The share of Se replaced by Te at which CaSe (rock salt) attains a given lattice parameter a

Calculations with PBEsol in Quantum ESPRESSO serve to find the share of Se replaced by Te at which the lattice parameter a of CaSe (rock salt) equals 6.21 Å within 0.02 Å. Calculations are available only at 0, 25, 50, 75 and 100 %.

A first calculation at 0 % gives 5.87 Å. The first run, at the extreme end of the available settings, gives a value below the target, so only the settings on one side remain. The next is 25 %, which gives 5.99 Å. A linear estimate from the last two runs puts the target near 71 %. The closest setting available is 75 %, which gives 6.20 Å. This is close enough to the target, and three runs suffice.